This example asks at which biaxial strain in its plane the mean nearest-neighbour distance of GaS (single layer) equals 2.3765 Å, to within 0.0020 Å. We answer it by calculations in CP2K with PBE. Calculations are available only at the following settings: 0, +1.2, +2.4 and +3.6 %.

We start at +2.4 % and obtain 2.3896 Å.

The value so far is too high. Since stretching a crystal usually moves its atoms apart, the next setting should lie on the side this indicates, so we try +1.2 %. It gives 2.3764 Å.

The search therefore ends after two runs, since the result is within the tolerance.